To establish the strain along [100] under uniaxial stress that gives TaNbN2 (Pm) a mean nearest-neighbour distance of 2.0619 Å, within 0.0007 Å, a series of PBEsol calculations is run in VASP. Calculations are available only at -2, -1, 0, +1 and +2 %.

Initially, a run is made at 0 %. It returns 2.0713 Å. The value obtained so far is too high. Since stretching a crystal usually moves its atoms apart, the next setting is -1 %, which gives 2.0671 Å. A linear estimate from the last two runs places the target at about -2.2 %. The run is made at -2 %, the nearest available setting, and gives 2.0616 Å. This lies within the tolerance, and no further runs are required.